### Screening bismuth-doped crystals that contain tungsten by substitution energy

The aim is to find, among 10 bismuth-doped crystals that contain tungsten, a crystal whose substitution energy comes to 3.9 eV within 0.2 eV. The substitution energy of one candidate at a time is calculated with PET-OMat-S in UPET 0.3.1.

Earlier calculations give the distance to the site's neighbours of each candidate, and these values are listed in the following table.

```
candidate  crystal structure                                                                 defect  mean distance to neighbours (Å)
WMoTe4                     –                                      Bi-doped, sheet, cell of 36 atoms                           3.2144
Ta2WMo2C5               P3m1                                             Bi-doped, cell of 40 atoms                           2.4256
W                        bcc                                             Bi-doped, cell of 32 atoms                           2.8492
TaWMoN3                   R3  Bi-doped, +0.75% biaxial strain in the (0001) plane, cell of 24 atoms                           2.4520
TaW3Si8               I4/mmm                                             Bi-doped, cell of 24 atoms                           2.7845
WSiGe                   I4mm                                             Bi-doped, cell of 27 atoms                           2.8005
TiW2CN2                P-6m2                                             Bi-doped, cell of 24 atoms                           2.3958
WMo3N4                 P-3m1                                             Bi-doped, cell of 32 atoms                           2.4438
ZrWN2                  P-6m2                                             Bi-doped, cell of 32 atoms                           2.3121
TaW5Mo2                   Pm                                             Bi-doped, cell of 32 atoms                           2.8478
```

The choice of candidates followed a trend seen in earlier results for bismuth-doped crystals that contain tungsten, where a larger distance to the site's neighbours mostly comes with a lower substitution energy.

The search begins with Bi-doped Ta2WMo2C5, and the calculation gives 7.7 eV. Being above the target, this calls for a larger distance to the site's neighbours. The next candidate is therefore Bi-doped TaW5Mo2, whose distance to the site's neighbours of 2.8478 Å leads to 3.5 eV. According to a linear estimate based on the last two results, a distance to the site's neighbours of about 2.8076 Å should meet the target. Of the remaining candidates, Bi-doped WSiGe lies closest at 2.8005 Å, and the calculation returns 3.0 eV. With Bi-doped WSiGe, the result moved the wrong way despite the rule of thumb, so other factors besides the distance to the site's neighbours play a part. The search is continued. To bring the value up, the search turns to Bi-doped TaW3Si8, which has a smaller distance to the site's neighbours of 2.7845 Å. Its result is 3.9 eV. This crystal is the one that was looked for, and the search stopped here.